We have 13 crystals that contain gallium. We want one with a band gap of 2.6 eV, give or take 0.2 eV. Each candidate is calculated in turn with PBE0@PBE in GPAW. These calculations use structures that were relaxed with PBE.

The mean atomic mass is available for all candidates:

| candidate | structure | mean atomic mass (u) |
|---|---|---|
| NaGaO2 | Pna2_1 | 31 |
| AlGa2P2N | Imm2 | 40 |
| Ga3In2P5 | Imm2 | 59 |
| CaYGaO4 | I4mm | 38 |
| Al3Ga2BP6 | P3m1 | 35 |
| Ga3InN4 | Cm | 48 |
| GaAsO4 | P3_121 | 35 |
| GaPO4 | P3_121 | 27 |
| Ga2O3 | Cmcm | 37 |
| AlGa4SbP4 | Cm | 55 |
| Ga2CdO4 | spinel | 45 |
| LiGaO2 | R-3m | 27 |
| YAlGa4N6 | Cm | 40 |

Earlier results for crystals that contain gallium show a trend. Those with a higher mean atomic mass mostly have a smaller band gap. We use this to guide the choice.

1. We start with LiGaO2. The result is 6.2 eV.
2. The last result is too high. So the next candidate has a higher mean atomic mass: Ga2CdO4, at 45 u. It gives 3.8 eV.
3. Linear estimate from the last two results: mean atomic mass about 54 u. Closest remaining candidate AlGa4SbP4 (55 u) gives 2.0 eV.
4. The last result is too low. So the next candidate has a lower mean atomic mass: Ga3InN4, at 48 u. It gives 2.6 eV.

That crystal meets the target of 2.6 eV. The search ends after four runs.